The task in this entry is to find the pressure at which the minimum direct gap of BP (zinc blende) comes to 3.485 eV, with a tolerance of 0.009 eV. I use PBE in VASP 6.6.1. I can only run calculations at the following settings: 0, 5, 10 and 20 GPa.

The run at 0 GPa comes first and gives 3.393 eV. The first run used a setting at one end of the available range, and its result was too low. Only the settings on one side of it are left, so I run 10 GPa next. It gives 3.480 eV. With this value inside the tolerance, the search is complete after two runs.